Thickness of a film with (100) faces as a handle on the density of states near the Fermi level of NbWSi2Ge2 (C2/m)

The goal is to find the thickness of a film with (100) faces at which the density of states near the Fermi level for NbWSi2Ge2 (C2/m) comes to 0.519 states/eV per atom, within 0.009 states/eV per atom. I ran r2SCAN calculations in VASP at several settings. We can only run at 4.1, 8.1, 12.2 and 16.3 Å, which means the closest match among those is the best we can report.

At 4.1 Å, the first calculation comes out at 0.722 states/eV per atom.

Since the first run used an extreme setting and its value was too high, the search can only move one way from there. The next run, with 8.1 Å, gave 0.516 states/eV per atom.

This one is inside the tolerance, which ends the search.